The aim here is to find the biaxial strain in the (001) plane that gives LiGaSeS (I2_12_12_1) a mean nearest-neighbour distance of 2.356 Å within 0.001 Å. All calculations were done with PBEsol in the unnamed code. Only -1.5, -0.75, 0, +0.75 and +1.5 % can be used as settings.

Starting at 0 %, I obtain 2.352 Å. At this point the result was too low. It is known that stretching a crystal usually moves its atoms apart, so the next run used +1.5 % and gave 2.359 Å. A straight line through the last two runs reaches the target at about +0.86 %. The nearest available setting is +0.75 %, which gives 2.355 Å. This falls within the tolerance, which ends the search after three runs.